# A crystal with a target ionisation energy among films with (010) faces

I searched 12 films with (010) faces for an ionisation energy of 6.553 eV, with a tolerance of 0.070 eV, calculating one candidate at a time with PBEsol in VASP. The table below lists the mean nearest-neighbour distance of every candidate, as known from earlier calculations.

```
candidate,crystal structure,film,mean nearest-neighbour distance (Å)
AlInP2(010),Pmc2_1,6.9 Å,2.4133
Na2SO4(010),Fddd,9.8 Å,1.7240
MgZn3SeS3(010),Cm,3.9 Å,2.2767
ZnHg2Te2S(010),Imm2,4.4 Å,2.5290
Ga2InAsP2(010),Cm,4.0 Å,2.3500
HfZn2SnO6(010),P2_1/c,8.0 Å,1.9559
AlGa2As2P(010),Imm2,11.9 Å,2.3825
CaSc2ZrO6(010),P2_1/c,7.7 Å,2.0192
AlGaAsP(010),Pmc2_1,13.6 Å,2.3764
Zn2SO(010),Cm,5.2 Å,1.9927
Ga2AsP(010),Cm,17.6 Å,2.3635
Sb4Te5Se(010),Cm,8.5 Å,2.7545
```

Among films with (010) faces, a larger mean nearest-neighbour distance has mostly gone with a lower ionisation energy in earlier results. I relied on that when picking candidates. I started with AlGa2As2P(010), which gives 5.162 eV. That is too low. The next candidate has a smaller mean nearest-neighbour distance. It is Na2SO4(010), at 1.7240 Å, and it gives 6.595 eV. This is the one, and the search ends here.